Target for this search: a density of 4.70 g/cm³ for LiInO (P4_222), within 0.03 g/cm³, set by choosing the pressure. The runs are done with PBE in SIESTA. We can run the calculations at 0, 2, 4, 6 and 8 GPa, and at no other settings.

Starting at 6 GPa, the calculation gives 4.84 g/cm³. So far the result is too high. It is known that pressure raises the density. Following this, the search moves to 2 GPa and obtains 4.53 g/cm³. From the last two runs, a straight line puts the target at about 4.2 GPa. Closest to that is 4 GPa, with a result of 4.69 g/cm³. The search is complete after three runs, since the value meets the tolerance.